Which of the 14 crystals of space group Imm2 has a minimum optical phonon frequency within 5 cm⁻¹ of 82 cm⁻¹? I calculated the candidates in turn with PET-OMat-S, using UPET.

Earlier calculations provide the bulk modulus for every candidate, as shown in the following table.

\begin{tabular}{lr}
\hline
candidate & bulk modulus (GPa) \\
\hline
Mn2HgTe3 & 34.69 \\
Al2InAsP2 & 69.19 \\
VZnNi & 161.16 \\
Ge2Sn3Pb & 37.43 \\
HfTaNbC3 & 276.12 \\
Ge2Sn3C & 56.92 \\
Hf3MoN4 & 266.12 \\
Al2InSbAs2 & 54.33 \\
NbW3C4 & 350.18 \\
CoCuRu & 175.32 \\
Al3SbAs2 & 60.25 \\
MgZn4Te4Se & 42.27 \\
B3P2N & 191.20 \\
YScInN3 & 161.28 \\
\hline
\end{tabular}

For crystals of space group Imm2, previous results indicate that the bulk modulus and the minimum optical phonon frequency tend to rise together: where the bulk modulus is higher, the minimum optical phonon frequency is mostly higher as well. This informs the order of candidates.

Starting with Al2InSbAs2, the result is 53 cm⁻¹. Too low, so Al2InAsP2 was next, as its bulk modulus of 69.19 GPa is higher. The result was 79 cm⁻¹. This crystal is therefore the one that was sought.